Tuning the in-plane stress of ZnCdTeSe (Pm) by biaxial strain in the (001) plane

Goal: an in-plane stress of −0.7 GPa (within 0.2 GPa) for ZnCdTeSe (Pm), reached by changing the biaxial strain in the (001) plane. Calculations were done with PET-MAD-S 1.6+D3(BJ) in UPET. The possible settings were -2, -1, +1 and +2 %, and runs were restricted to these.

At +2 %, the first calculation gave 1.5 GPa.

Because more stretching needs more tensile stress and the last result was too high, the next setting followed directly: −1 %. Its run gave −0.8 GPa.

This was within the tolerance, so the search ended after two runs.

An interpolation between the runs gave about −0.87 % as the setting for exactly −0.7 GPa.